To determine at which biaxial strain in the (001) plane the electronic permittivity of KTaO3 (cubic perovskite) comes to 5.430 (within 0.005), we performed a series of PBEsol calculations with VASP 6.6.1. Runs can be carried out only at -3.6, -2.4, -1.2 and 0 %, with no intermediate settings.

Starting at 0 %, we obtain 5.530. With the first run placed at one end of the range of settings and its result too high, all remaining candidates lie on a single side. Among them, -2.4 % comes next, and it gives 5.458. The linear estimate based on the last two runs is about -3.3 %, and the closest setting that can be used, -3.6 %, gives 5.431. The result lies close enough to 5.430 to fall within the tolerance, and no further runs are needed.